In this section, the pressure was sought at which the change in volume per atom of MgNi3C (Pm-3m) reached −4.80 % to within 0.20 %. The runs were made with SevenNet-0 in SevenNet. Calculations could be performed at 3, 6, 9 and 12 GPa, and at these settings alone.

Starting at 12 GPa, the calculation gave −6.20 %. A value that was too low came from the first run, which had used the outermost setting. This left settings on a single side, and the run with 6 GPa that came next gave −3.46 %.

A linear estimate from the last two runs placed the target near 8.9 GPa. The run was made at the nearest available setting, 9 GPa, and gave −4.90 %. With this value inside the tolerance, the search was complete after three runs.

The runs described above are listed in the table below in the order in which they were carried out.

| pressure (GPa) | change in volume (%) |
|---|---|
| 12 | −6.20 |
| 6 | −3.46 |
| 9 | −4.90 |